We search for the pressure at which the lattice parameter c of TiCrAlC (P3m1) reaches 26.211 Å within 0.020 Å, computing each run with SevenNet-l3i5 in SevenNet. Runs are possible only at 0, 2, 4 and 6 GPa, and the search therefore stays within this set.

Starting at 0 GPa, we find 26.445 Å. So far the value is too high. We know that pressure usually shortens the lattice parameters. The next run therefore uses 4 GPa and returns 26.203 Å. With this result inside the tolerance around the target of 26.211 Å, the search concludes after two runs.